The task here is to find the biaxial strain in the (0001) plane at which YbMg2Bi2 (P-3m1) has a maximum zone-centre phonon frequency without LO shift of 221 cm⁻¹, allowing 1 cm⁻¹ either way. The calculations use PBE in VASP. The settings at which I am able to carry out runs are -2.4, -1.2, 0, +1.2 and +2.4 %.

I start with a run at 0 % and obtain 217 cm⁻¹. The value is too low. With only one run I cannot tell in which direction to move, so I try -1.2 % next and obtain 221 cm⁻¹. This result lies within the tolerance of the target value, so no further run is needed.